**The biaxial strain in the (010) plane at which AuPdSn8 (C222) reaches a given strain normal to the plane**

This part of the data set asks at which biaxial strain in the (010) plane the strain normal to the plane of AuPdSn8 (C222) reaches -0.9 %, within 0.2 %. The answer comes from calculations with rSCAN in VASP. Within this data set, results can only be looked up at -1.6, -0.8, +0.8 and +1.6 %.

The first run, at -0.8 %, gives 0.9 %.

We know that a crystal that is stretched in a plane usually gets thinner across it. With the value so far too high, the next run is placed at +1.6 %. It gives -1.4 %.

A straight line through the last two runs reaches the target at about +1.08 %. The nearest available setting is +0.8 %, which gives -0.8 %.

The result is within the tolerance, so the search stops here.